The question here is at which biaxial strain in the (0001) plane the density of SiC (P6_3mc) reaches 3.34 g/cm³, within 0.01 g/cm³, and we answer it with PBEsol calculations in Quantum ESPRESSO. Because runs can only be done at -2, -1, 0, +1 and +2 %, the question has to be settled at one of these settings.

The search begins at 0 %, where the value is 3.22 g/cm³. Our current value is too low. Physics points the way here: stretching a crystal usually lowers its density. Following that, we moved to -1 % and obtained 3.28 g/cm³. The linear estimate from the last two runs is about -2.0 %. The closest setting we can use is -2 %, which yields 3.34 g/cm³. That is close enough to the target of 3.34 g/cm³, and no further runs are needed.

Taken together, the calculations above make up the following sequence of runs.

| strain (%) | density (g/cm³) |
|---|---|
| 0 | 3.22 |
| -1 | 3.28 |
| -2 | 3.34 |